We want the density of Sn3Te2S2 (P-1) to equal 5.36 g/cm³, within 0.02 g/cm³. The setting we vary is the share of Te replaced by Se. Each run is a PBEsol calculation in VASP. Keep in mind that only a few settings are available. They are 0, 25, 50, 75 and 100 %.

The first run is at 0 %. It gives 5.65 g/cm³.

The first run sat at one end of the range of settings, and its result came out too high. That leaves settings on one side only. The next run, at 50 %, gives 5.46 g/cm³.

The last two runs define a straight line. That line hits the target near 76 %. We run at 75 %, the nearest setting, and obtain 5.36 g/cm³.

We have hit the target within the tolerance. The search is over.